At which biaxial strain in the (001) plane does the volume per atom of Al4GaP5 (I-4m2) come to 20.85 Å³, within a tolerance of 0.02 Å³? Calculations with PBE, carried out in VASP 6.6.1, are used to answer this. Runs were possible at -1, -0.5, 0, +0.5 and +1 % only, and the discussion below is confined to these settings.

The search begins at +0.5 %, where the result is 20.97 Å³.
At -0.5 %, the calculation gives 20.75 Å³. This setting was selected because the preceding value was too high and because stretching a crystal usually gives it more volume.
Linear estimation from the two latest runs suggests a setting of about -0.05 %. The nearest available choice, 0 %, is calculated next and yields 20.86 Å³.
This lies within the tolerance, and the search therefore ends after three runs.